The task is to find the pressure at which Sn3PbTe4 (Pm-3m) has a band gap of 2.472 eV, within 0.020 eV, using M08-HX in VASP 6.6.1. Before these calculations, the structures had been relaxed with r2SCAN. Calculations are available only at the following settings: 0, 1.5, 3 and 6 GPa.

A first run is made at 0 GPa. It gives 2.732 eV. A value that is too high at an extreme setting leaves one direction open. The search moves to 1.5 GPa, which gives 2.603 eV. A straight line through the last two runs reaches the target at about 3.0 GPa. The nearest available setting, 3 GPa, gives 2.469 eV. With this value inside the tolerance, the search is complete after three runs.